Matching a required effective hole mass within crystals of space group I4/mmm

I ask which of 13 crystals of space group I4/mmm has an effective hole mass of 0.4 mₑ, within 0.1 mₑ, and calculate the effective hole mass for one candidate at a time with PBE in CP2K. The structures used here had been relaxed beforehand with PBEsol, not with the method of the calculations themselves.

The band gap of each candidate is known from earlier calculations and is listed below.

| candidate | band gap (eV) |
|---|---|
| Lu2MgO4 | 3.32 |
| Ba3Zr2S7 | 0.42 |
| Cs2GePbI2Br4 | 0.62 |
| Cs2HgO2 | 2.22 |
| Bi2SO2 | 0.78 |
| MgSc2O4 | 2.50 |
| K3IBr2 | 4.07 |
| Sc2GaN3 | 0.43 |
| Cs4NaLiSb2Cl12 | 1.04 |
| Li2PtH4 | 1.74 |
| Ba2Ca3As2O2 | 1.15 |
| SrLi2Ta2O7 | 2.22 |
| Al2GaN3 | 2.57 |

Earlier results for crystals of space group I4/mmm show that those with a larger band gap mostly have a larger effective hole mass, and I use this to guide the choice. A first calculation, for SrLi2Ta2O7, gives an effective hole mass of 1.5 mₑ. That is too high, so I turn to a crystal with a smaller band gap: Sc2GaN3, whose band gap is 0.43 eV. It gives 0.4 mₑ. So this is the crystal the search was meant to find.